### Search over pressure for a target change in volume per atom in C (R-3m)

At which pressure does the change in volume per atom of C (R-3m) come to −2.041 %, within 0.200 %? This is determined by calculations with optB88-vdW in SIESTA 5.4.2. The search is confined to 1, 2, 3 and 4 GPa, since runs are possible at these settings only.

At 4 GPa, the first calculation yields −4.218 %. With 3 GPa, the next run gives −3.115 %. This follows from the first run, which used the outermost setting and returned a value that was too low, so only one side of the range was left to search.

The last two runs, joined by a straight line, point to roughly 2.0 GPa. Run at 2 GPa: −2.142 %. The search ends here, since the result is close enough to the target. Total: three runs.